## Finding the share of V replaced by W that gives TaVC2 (P-6) a chosen formation energy

At what share of V replaced by W does the formation energy of TaVC2 (P-6) reach -0.027 eV/atom, within 0.002 eV/atom? We answer this with calculations using PET-OMAD-S in UPET 0.3.1. Only the following settings are available for runs: 0, 33.3, 66.7 and 100 %.

We begin at 66.7 % and obtain -0.045 eV/atom. This is too low, and one run cannot tell us which way to go. A second run at 33.3 % gives -0.057 eV/atom.

That step led away from the target, so we go to the other side, to 100 %, and find -0.028 eV/atom. That is within the tolerance, and the search is complete.

The table below lists every run described above, in the order in which it was carried out.

| share replaced (%) | formation energy (eV/atom) |
|---|---|
| 66.7 | -0.045 |
| 33.3 | -0.057 |
| 100 | -0.028 |